A crystal with a chosen transverse speed of sound among crystals that contain sulfur

Task: among 15 crystals that contain sulfur, find one with a transverse speed of sound of 4.85 km/s, within 0.10 km/s. Method: PBEsol. Program: VASP. One candidate per run.

The table gives the known mean atomic mass of each candidate.

\begin{tabular}{lrr}
\hline
candidate & structure & mean atomic mass (u) \\
\hline
BeS & zinc blende & 20.5 \\
NdS & rock salt & 88.2 \\
YTi2S4I & P4/mmm & 55.0 \\
Al2Cu2S3O & Pm & 36.7 \\
Zn5TeSe2S2 & Imm2 & 67.7 \\
RbLuS2 & R-3m & 81.1 \\
In2Se2S & Imm2 & 83.9 \\
Na2S & antifluorite & 26.0 \\
MgPbS2 & Pmmn & 73.9 \\
Li8SO3 & Pm-3m & 11.3 \\
AuIrS2 & R-3m & 113.3 \\
Al2GaAg3S6 & P31m & 53.3 \\
Zn4Se3S & P3m1 & 66.3 \\
Mg2SeS & P3m1 & 39.9 \\
CdAg2SiS4 & I-42m & 60.6 \\
\hline
\end{tabular}

Guide for the search: in earlier results for crystals that contain sulfur, the transverse speed of sound is mostly lower where the mean atomic mass is higher.

First candidate: AuIrS2. Its transverse speed of sound comes out at 1.97 km/s. Below the target. Next candidate: Na2S, with a lower mean atomic mass of 26.0 u. Result: 3.12 km/s. Too low. So the next candidate has a lower mean atomic mass. This is Li8SO3, at 11.3 u. Result: 4.87 km/s. It meets the target of 4.85 km/s within the tolerance. The search stops after three runs.